Pressure as a control on the density of Re3O4 (R-3m)

This section traces a search for the pressure at which the density of Re3O4 (R-3m) equals 14.69 g/cm³, within 0.02 g/cm³, based on PBEsol calculations performed in VASP. Calculations are available only at the following settings: 0, 3, 6 and 9 GPa.

We begin at 0 GPa, where the calculation yields 14.31 g/cm³. The current value is too low, and the physics offers a clear guide here: pressure raises the density. Following this, the search turns to 3 GPa, where the value is 14.43 g/cm³. A linear estimate from the last two results places the target near 9.5 GPa. We therefore run at 9 GPa, the closest available setting, and obtain 14.68 g/cm³. With the result now inside the tolerance, the search ends. It required three runs in all.